The lattice parameter a of MgC2 (P4_2/mnm) should come to 3.936 Å, within 0.020 Å. Runs with PBEsol in the unnamed plane-wave code search for the share of Mg replaced by Ca that gives it. Settings are limited to 0, 25, 50, 75 and 100 %.

Starting at 50 % gives 4.166 Å. This is above the target. With a single run the direction is unclear, so 75 % is tried next: 4.284 Å. A straight line through the two latest runs hits the target at about 1 %. At 0 %, the nearest available setting, the result is 3.924 Å. That is close enough to the target of 3.936 Å, and the search stops after three runs.